Objective: the strain along [100] under uniaxial stress at which Cd3Te2Se (I-4m2) has a density of 5.881 g/cm³, to within 0.004 g/cm³. Method: bond-order as implemented in LAMMPS 22 Jul 2025. Calculations are available only at the following settings: -3.6, -2.4, -1.2 and 0 %.

Starting at 0 %, the calculation returns 5.857 g/cm³. The result so far is too low. Given that stretching a crystal usually lowers its density, -2.4 % is chosen next and yields 5.910 g/cm³. Taking the last two results as linear gives about -1.1 % for the target. The nearest available setting is -1.2 %, with 5.883 g/cm³. The target of 5.881 g/cm³ is thus reached within tolerance after three runs.